At which strain along [100] under uniaxial stress does the mean nearest-neighbour distance of AlIn4As5 (I-4m2) come to 2.5774 Å, within 0.0006 Å? We answer this with PBEsol calculations in Quantum ESPRESSO 7.5. Runs are available at -2.4, -1.6, -0.8 and 0 % and at no other setting.

The search begins at 0 %, which gives 2.5860 Å.

The value so far is too high. Since stretching a crystal usually moves its atoms apart, the search moves to -1.6 %, which gives 2.5777 Å.

That meets the target of 2.5774 Å within the tolerance, and the search stops after two runs.